**Finding the share of Si replaced by Ge that gives Si (diamond) a chosen volume per atom**

Our target is a volume per atom of 20.0 Å³ for Si (diamond), within 0.1 Å³. We vary the share of Si replaced by Ge and calculate each setting with Tersoff in LAMMPS 22 Jul 2025. Runs are available at 0, 25, 50, 87.5 and 100 % and at no other setting, so the answer must be one of these.

The first run, at 25 %, gives 20.6 Å³.

Too high. With only one run we lack a direction, so we calculate at 0 % and find 20.0 Å³.

This is within the tolerance, so the search stops here.